Locating a specified maximum zone-centre phonon frequency without LO shift among crystals that contain arsenic

The search covers 10 crystals that contain arsenic and stops at one whose maximum zone-centre phonon frequency without LO shift is 755.38 cm⁻¹, within 20.00 cm⁻¹. Calculations use SevenNet-l3i5+D3(BJ) in SevenNet 0.13.0, one candidate per run.

Values of the mean nearest-neighbour distance, known from earlier calculations, are available for every candidate:

| candidate | structure | mean nearest-neighbour distance (Å) |
|---|---|---|
| CdGeAs2 | I-42d | 2.5002 |
| AlB5As6 | P-6m2 | 2.0669 |
| Al3In2As5 | C2 | 2.4970 |
| CaLiGaAs2 | P3m1 | 2.5554 |
| AlGaSbAs | R3m | 2.4982 |
| Al4BiAs3 | P3m1 | 2.5023 |
| ScPdAs | half-Heusler | 2.6497 |
| Al2In3As3P2 | R3m | 2.4693 |
| Ga3In2As4N | R3m | 2.3490 |
| AlGa2As3N6 | Cm | 1.8819 |

The choice of candidate follows a trend from earlier results for crystals that contain arsenic: where the mean nearest-neighbour distance is larger, the maximum zone-centre phonon frequency without LO shift is mostly lower.

1. Calculation of Al3In2As5 comes first and gives 345.73 cm⁻¹.
2. The result is too low, so the next candidate has a smaller mean nearest-neighbour distance: AlGa2As3N6, with 1.8819 Å. It gives 823.79 cm⁻¹.
3. Too high. The next candidate, AlB5As6, has a larger mean nearest-neighbour distance of 2.0669 Å and gives 761.87 cm⁻¹.

The result is close enough to the target, and the search stops at this crystal.